This section seeks the share of Si replaced by Sn that brings the formation energy of Si3N4 (P6_3/m) to −0.14 eV/atom within 0.08 eV/atom, using a series of PBEsol+D3(BJ) calculations in SIESTA. The set of settings at which calculations were possible is limited to 0, 16.7, 50, 83.3 and 100 %.

The starting point is 16.7 %, for which the calculation returns −1.12 eV/atom. The value lies below the target. To establish the direction in which to proceed, a second run is made at 83.3 %, with the result −0.15 eV/atom. The result is therefore within the tolerance, and the search concludes.